Finding the biaxial strain in its plane that gives Sn3Se2S4 (single layer) a chosen minimum direct gap

For Sn3Se2S4 (single layer), the biaxial strain in its plane is sought at which the minimum direct gap comes to 1.043 eV (within 0.006 eV). The runs use PBEsol+D3 in GPAW 26.7.0. The crystal structures were relaxed beforehand with r2SCAN. The accessible settings are limited to 0, +0.75, +1.5 and +3 %.

First run: 0 %, giving 1.030 eV.

With the first run at the edge of the range already too low, the remaining candidates all lie on one side. The next is +0.75 %, with 1.059 eV.

Neither 0 % nor +0.75 %, which are neighbours, gives a result within the tolerance of the target, although 1.043 eV lies between their results. The best is 0 % at 1.030 eV. Interpolating linearly gives about +0.34 % for the target.